Locating the strain along [110] under uniaxial stress at which RuO2 (rutile) reaches a set volume per atom

Using the unnamed code with PBEsol, we vary the strain along [110] under uniaxial stress for RuO2 (rutile) until its volume per atom comes to 10.411 Å³, within 0.010 Å³. Only the settings 0, +0.75, +1.5 and +2.25 % can be computed, and the search is restricted to them.

The search begins at 0 %, which gives 10.278 Å³.
Setting +0.75 % is tried next and gives 10.329 Å³. The choice follows from the last result being too low, since stretching a crystal usually gives it more volume.
A straight line through the last two runs reaches the target at about +1.96 %. The nearest available setting is +2.25 %, which gives 10.431 Å³.
The results at +0.75 % and +2.25 % bracket the target. A run at +1.5 %, between the two, yields 10.380 Å³.
Between the neighbouring settings +1.5 % and +2.25 %, the result passes 10.411 Å³, but neither setting lands within the tolerance. The best available is +2.25 %, which gives 10.431 Å³. Interpolating linearly between the two results gives an estimate of about +1.96 %.

The runs from this report are summarised below in the order they were made.

\begin{tabular}{lr}
\hline
strain (\%) & volume per atom (Å³) \\
\hline
0 & 10.278 \\
0.75 & 10.329 \\
2.25 & 10.431 \\
1.5 & 10.380 \\
\hline
\end{tabular}